Search for the biaxial strain in the (001) plane that gives BAs (zinc blende) a target in-plane stress

At which biaxial strain in the (001) plane does BAs (zinc blende) have an in-plane stress of 8.073 GPa? A deviation of up to 0.900 GPa is accepted. The search uses PET-OMat-S+D3(BJ) calculations run in UPET 0.3.1. Calculations can be performed at -3, -1.5, +1.5 and +3 % and at no other setting.

The first setting is −3 %. It yields −10.335 GPa.
The current value is too low. It is known that more stretching needs more tensile stress. The next setting is chosen on that basis. The run uses −1.5 %. It gives −4.922 GPa.
A linear estimate from the last two runs gives about +2.1 %. The closest setting available is +1.5 %. The run there gives 4.139 GPa.
The last two results define a straight line. It meets the target near +2.8 %. The next run is at +3 %, the nearest available setting, and gives 7.885 GPa.
This lies within the tolerance. The search ends after four runs.